The task is to find the thickness of a film with (001) faces giving Ta3N5 (Cmcm) a band gap of 1.160 eV, to within 0.004 eV. Runs are done with PW91 in SIESTA. Structures come from an earlier relaxation with PBE. Calculations can be run at 5.2, 10.3, 15.5 and 20.7 Å and at no other settings.

Starting at 15.5 Å gives 1.149 eV. The value is too low, but a single run cannot tell which way to move. At 10.3 Å we get 1.147 eV. The change went the wrong way. Going to the other side, at 20.7 Å, gives 1.158 eV. This meets the target: 20.7 Å, with 1.158 eV, after three runs.